### Screening films with (0001) faces for a chosen value of the ionisation energy

Here the search runs over 11 films with (0001) faces, seeking an ionisation energy of 6.38 eV within 0.10 eV. We compute one candidate at a time, with LDA in GPAW 26.7.0. The crystal structures had been relaxed beforehand with a different method, PBE. We already have the band gap for each candidate from previous calculations:

| candidate | crystal structure | film | band gap (eV) |
|---|---|---|---|
| Ga2O3(0001) | R-3c | 4.5 Å | 2.215 |
| Ge(0001) | P6_3/mmc | 6.7 Å, H-capped | 0.514 |
| GaP(0001) | R-3m | 6.4 Å | 1.460 |
| Al2O3(0001) | R-3c | 13.1 Å | 4.770 |
| GeO2(0001) | P3_221 | 9.6 Å | 3.349 |
| MgGeO3(0001) | R-3 | 4.6 Å | 3.212 |
| Cu6Ag2SeO3(0001) | – | 12 Å, Se at the surface | 0.897 |
| Cu3AgO2(0001) | – | 12 Å, O at the surface | 0.790 |
| AlGaO3(0001) | R-3 | 8.9 Å | 3.432 |
| SiO2(0001) | P3_221 | 7.4 Å | 3.444 |
| Si3N4(0001) | P6_3/m | 5.9 Å | 2.237 |

Among films with (0001) faces, a larger band gap has mostly gone together with a higher ionisation energy in earlier results, and we use this to choose.

1. Our first choice is Cu3AgO2(0001). Its ionisation energy is 5.75 eV.
2. The result lies below the target. We therefore move to GaP(0001), with a larger band gap of 1.460 eV, and obtain 5.16 eV.
3. The result for GaP(0001) runs against the guide and away from the target, which shows that the band gap alone does not settle the matter. The search continues. To bring the value up, we pick Si3N4(0001), whose band gap of 2.237 eV is larger. This yields 6.43 eV.

That matches 6.38 eV within the tolerance, so this crystal is the one sought, found after three runs.